Which of 14 crystals of space group P4/mmm that contain oxygen has a Young's modulus of 167.98 GPa, within 5.00 GPa? The Young's modulus is calculated with SevenNet-l3i5+D3(BJ) in SevenNet, one candidate at a time. Earlier calculations give the mean nearest-neighbour distance of each candidate, as listed below.

```
candidate	mean nearest-neighbour distance (Å)
Ba2SrZr3O9	2.2725
LaAl2BiO6	2.0457
NaLiTa2O6	2.1383
TiSnPb2O6	2.1430
Sr2NbAlO6	2.0889
La2ScAlO6	2.0732
Sr2ScBiO6	2.2132
Sr2ScTaO6	2.1395
NaSn2BiO6	2.1763
LaLuAl2O6	1.9998
Ba2TaAlO6	2.1433
SrMgO2	2.3922
KNaTa2O6	2.1514
Ca2TiSiO6	1.9658
```

The choice rests on earlier results for crystals of space group P4/mmm that contain oxygen, in which a larger mean nearest-neighbour distance mostly comes with a lower Young's modulus.

The first calculation, for KNaTa2O6, gives 273.09 GPa. Since the value is too high, SrMgO2 follows, with its larger mean nearest-neighbour distance of 2.3922 Å. The result is 167.26 GPa. This crystal is the one that was looked for, so the search ends here.